This section records a search for the strain along [11-20] under uniaxial stress that brings the transverse strain of Li2NbSbO6 (R-3) to 0.23 %, with a tolerance of 0.05 %. All runs use PBEsol in the unnamed plane-wave code. Calculations are available only at the following settings: -2, -1, +1 and +2 %.

A first calculation at +1 % gives -0.22 %.

As the result to date is too low, and because a crystal that is stretched in one direction usually shrinks across it, the search moves to -2 %. This gives 0.47 %.

Drawing a straight line through the last two results gives about -1.0 % for the target. The run is made at -1 %, the nearest available setting, and yields 0.23 %.

The result agrees with the target of 0.23 % within the tolerance, so the search stops here.